At which share of Hf replaced by Zr does the Debye temperature of HfSi2 (Cmcm) reach 461 K, within 6 K? Answered by PET-OMAD-S calculations in UPET 0.3.1. Choice of setting is restricted to 0, 25, 50, 75 and 100 %.

The first setting, 100 %, gives 561 K. Too high at the first run, which used the outermost setting. The next run therefore uses 75 % and gives 522 K. A straight line through the last two results points to about 36 %. 25 % is the nearest setting and gives 461 K. That meets the target of 461 K within tolerance after three runs. Search complete.